Search over biaxial strain in the (0001) plane for a target mean nearest-neighbour distance in Sb2Te2Se (R-3m)

The aim is to find the biaxial strain in the (0001) plane at which the mean nearest-neighbour distance of Sb2Te2Se (R-3m) reaches 2.9753 Å, within 0.0010 Å. This is determined by calculations with PET-OMat-S+D3(BJ) in UPET 0.3.1. Only the settings -1.6, -0.8, 0, +0.8 and +1.6 % can be used for the runs.

Starting at +1.6 % gave 2.9959 Å.

As the result is too high and stretching a crystal usually moves its atoms apart, the search was moved accordingly. With 0 %, 2.9816 Å was obtained.

A straight line through the last two runs reaches the target at about −0.70 %. The nearest available setting, −0.8 %, gave 2.9757 Å.

This lies within the tolerance, and the search was completed.